### Finding the biaxial strain in the (100) plane that gives InTlSeS (P4/mmm) a target density

At which biaxial strain in the (100) plane does the density of InTlSeS (P4/mmm) come to 6.92 g/cm³, within 0.01 g/cm³? Calculations with PET-MAD-S 1.6 in UPET 0.3.1 answer the question. A run is possible at 0, +1.2, +2.4 and +3.6 %, and at no setting in between or beyond.

Starting at +1.2 %, the calculation gives 7.10 g/cm³. Because the value is too high and stretching a crystal usually lowers its density, the search chooses +3.6 % next. That run returns 6.92 g/cm³. That matches the target of 6.92 g/cm³ within the tolerance, and the search ends after two runs.